**Finding the biaxial strain in the (100) plane that gives TiSi (Pnma) a chosen volume per atom**

The question is which biaxial strain in the (100) plane brings the volume per atom of TiSi (Pnma) to 15.036 Å³, within 0.040 Å³. Runs with PBE in VASP are used to find it. The calculations are available only at the following settings: -2.4, -1.2, 0, +1.2 and +2.4 %.

The initial setting is 0 %. It gives 14.909 Å³.

The last result was too low. The correction follows from the fact that stretching a crystal usually gives it more volume. The next run was made at +1.2 %. This gave 15.117 Å³. Between the neighbouring settings 0 % and +1.2 %, the result passes the target of 15.036 Å³. Neither of the two results is close enough to count. The closest is the one for +1.2 %, at 15.117 Å³. The target would be reached at about +0.7 % if the result varied linearly between them.